This entry searches 13 crystals that contain nitrogen for an effective hole mass of 0.9 mₑ. A deviation of 0.1 mₑ is accepted. Each candidate is calculated in turn with rSCAN in GPAW. Relaxation of the structures was done separately, with PBEsol.

The following table shows the band gap for each candidate. The values come from earlier calculations.

<table>
<tr><th>candidate</th><th>structure</th><th>band gap (eV)</th></tr>
<tr><td>YGa4BN6</td><td>P3m1</td><td>1.96</td></tr>
<tr><td>NaLiSi4N6</td><td>Cm</td><td>5.21</td></tr>
<tr><td>Al2GaP2N</td><td>I-4m2</td><td>0.80</td></tr>
<tr><td>YScN2</td><td>P3m1</td><td>1.58</td></tr>
<tr><td>YAlN2</td><td>P3m1</td><td>2.26</td></tr>
<tr><td>AlIn2N3</td><td>P3m1</td><td>0.69</td></tr>
<tr><td>YAlN2</td><td>C2</td><td>2.35</td></tr>
<tr><td>GaAlN2</td><td>R3m</td><td>3.36</td></tr>
<tr><td>GaAlN2</td><td>C2</td><td>2.73</td></tr>
<tr><td>ScAlGa2N4</td><td>P-42m</td><td>3.12</td></tr>
<tr><td>InAlN2</td><td>R3m</td><td>1.24</td></tr>
<tr><td>Ga3In2N5</td><td>C2</td><td>1.12</td></tr>
<tr><td>AlBPN</td><td>P3m1</td><td>1.56</td></tr>
</table>

Among crystals that contain nitrogen, a larger band gap mostly goes with a larger effective hole mass. This rule comes from earlier results. It is used to pick the next candidate.

1. The first candidate is YScN2. Its effective hole mass comes out as 0.5 mₑ.
2. This is below the target. The next candidate should have a larger band gap. The choice is YAlN2 (P3m1) (2.26 eV), which gives 2.0 mₑ.
3. The value is too high. The search moves to a smaller band gap. For YGa4BN6, with 1.96 eV, the result is 1.1 mₑ.

The search ends without a match. The results so far and the rule that guided the search place the wanted band gap between 1.58 eV and 1.96 eV. No untried candidate has a band gap in that range. The closest result was that of YGa4BN6, at 1.1 mₑ.